## Setting the electronic permittivity of Ba3ZrTi2O9 (P-3m1) through the choice of share of Ba replaced by Sr

We seek the share of Ba replaced by Sr at which the electronic permittivity of Ba3ZrTi2O9 (P-3m1) reaches 6.001 within 0.020, using calculations with PBEsol in VASP 6.6.1. Computations were restricted to 0, 33.3, 66.7 and 100 %.

A first run at 100 % gives 5.645. The first run, at the limit of the available settings, gave too low a value. Only the settings on one side are left, and 66.7 % is tried next: 5.768. From a straight line through the last two results, the target lies at about 4 %. We run at 0 %, the nearest setting available, and obtain 6.007. This lies within tolerance, so the search stops after three runs.